CdSe (wurtzite): finding the strain along [0001] under uniaxial stress for a given uniaxial stress

The task is to find the strain along [0001] under uniaxial stress at which CdSe (wurtzite) has a uniaxial stress of 0.58 GPa, within 0.10 GPa. The runs use PBEsol in VASP 6.6.1. The calculations can be done at -2, -1, +1 and +2 % and at no other setting.

First run: +2 %, giving 1.19 GPa.

Because more stretching needs more tensile stress and the current value is too high, the next setting to try is -1 %. This yields -0.57 GPa.

By a linear estimate the target lies near +1.0 %. The nearest setting available is +1 %. Result: 0.59 GPa.

The target was 0.58 GPa. This result is within the tolerance, so the search ends.